Which of the crystals that contain aluminium has the wanted shear modulus

A shear modulus of 43.20 GPa, within 5.00 GPa, is sought among 11 crystals that contain aluminium. The shear modulus of each candidate is obtained separately from a PBEsol calculation in the unnamed code.

The following table gives, for each candidate, the formation energy obtained in earlier calculations.

```
candidate,structure,formation energy (eV/atom)
Al6Sb3AsP2,Pmm2,-0.2730
Sc2Al3GaN6,C2/m,-1.3328
Al2PtRu,P4/mmm,-0.9295
AlGa2Cd3Bi3Te3,Cm,-0.1419
AlGaInSb3,P6_3mc,-0.0720
VAlO3,cubic perovskite,-1.8816
TaAlCoIr,P4mm,-0.5956
AlGa2In3As6,P31m,-0.2396
AlIn,R-3m,0.1662
AlRhRuMo,P4mm,-0.4688
Sc4Al2GaInN8,P2/m,-1.2460
```

Among crystals that contain aluminium, a higher formation energy has generally gone together with a lower shear modulus in earlier results, which helps to decide which candidate to try. The calculation for AlGa2In3As6, the first candidate, yields a shear modulus of 31.21 GPa. Since the result lies below the target, the next candidate should have a lower formation energy. The crystal Al6Sb3AsP2, with -0.2730 eV/atom, gives 34.45 GPa. The value is too low, which points to a lower formation energy. The next choice, AlRhRuMo at -0.4688 eV/atom, yields 127.33 GPa. The search ends here without a match. Taken together, the results so far and the rule that guided the search place the formation energy of the wanted crystal between -0.4688 eV/atom and -0.2730 eV/atom, yet none of the untried candidates falls in that range. The closest value found was that of Al6Sb3AsP2, at 34.45 GPa.